# Finding the pressure that gives MgO (rock salt) the minimum direct gap I want

Which pressure brings the minimum direct gap of MgO (rock salt) to 5.13 eV, within 0.03 eV, can be answered with PBEsol calculations in Elk 10.4.9, and that is what was done here. We can run the calculation at 0, 3, 6 and 9 GPa and at no other setting.

A first calculation at 0 GPa comes out at 4.61 eV. The first run used the setting at the very end of the range, and its result was too low, so the search continued with the settings on the only side left, beginning with 6 GPa. It gave 4.96 eV.

A linear estimate from the last two results points to roughly 8.9 GPa. Running at 9 GPa, the nearest setting to that, gives 5.12 eV. The result is within the tolerance, which ends the search after three runs.